The task: find the pressure at which YB6 (Pm-3m) has a density of 3.93 g/cm³, give or take 0.01 g/cm³. Calculations with PBEsol, run in GPAW 26.7.0, will answer it. Before you choose, check which settings are available. The calculations exist only for 0, 2.5, 5, 7.5 and 10 GPa.

The first calculation, at 0 GPa, gives 3.77 g/cm³. So far the value is too low. Since pressure raises the density, the next setting should lie on the side this points to, so we try 2.5 GPa. It gives 3.82 g/cm³. A straight line through the last two runs reaches the target at about 8.0 GPa. The nearest available setting is 7.5 GPa, which gives 3.92 g/cm³. Since this lies within the tolerance, no further runs are needed.